**Finding a crystal with a given electron affinity among films with (11-20) faces**

The question was which of 9 films with (11-20) faces had an electron affinity of 2.1 eV, within 0.1 eV. We calculated the electron affinity one candidate at a time, with r2SCAN+rVV10 in the unnamed code.

From earlier calculations we already had the band gap of each candidate, listed below.

```
candidate         crystal structure                   film  band gap (eV)
YScIn2N4(11-20)                   –  7 Å, Y at the surface          1.464
Al2PN(11-20)                   P3m1                  5.2 Å          1.821
GaInAs2(11-20)                 P3m1                 10.4 Å          1.290
CaClF(11-20)               P6_3/mmc                  5.9 Å          5.632
SrCaCu2P2(11-20)              P-3m1                  6.0 Å          0.675
MgZnO2(11-20)                   R3m                  6.5 Å          2.348
In2O3(11-20)                   R-3c                 11.0 Å          1.060
LiTaO3(11-20)                   R3c                  5.2 Å          4.428
NaBiO3(11-20)                   R-3                  5.6 Å          1.446
```

Earlier results for films with (11-20) faces showed that those with a larger band gap mostly had a smaller electron affinity. We used that to guide the choice.

1. We picked GaInAs2(11-20) to start with, and it came out at 4.0 eV.
2. Since the result was above the target, we moved to a larger band gap and took LiTaO3(11-20) (4.428 eV), which gave 2.2 eV.

That result met the target, and we were done after two runs.